Which pressure gives ZrTi2Pb3O9 (Cmmm) a lattice parameter a of 5.741 Å, within 0.004 Å? To find out, we calculate the lattice parameter a with MACE-MPA-0 in MACE at several settings. Only the settings 0, 1.5, 3 and 4.5 GPa are open to calculation, and no values in between can be tried.

The first run, at 0 GPa, gives 5.749 Å.

So far the value is too high. Physics gives a clear hint here: pressure usually shortens the lattice parameters. Following that hint, we move to 1.5 GPa and obtain 5.728 Å. Here the search cannot succeed. The target of 5.741 Å falls between the results for the adjacent settings 0 GPa and 1.5 GPa, and neither is within the tolerance. The nearer result belongs to 0 GPa and is 5.749 Å. A straight-line estimate puts the target at about 0.6 GPa.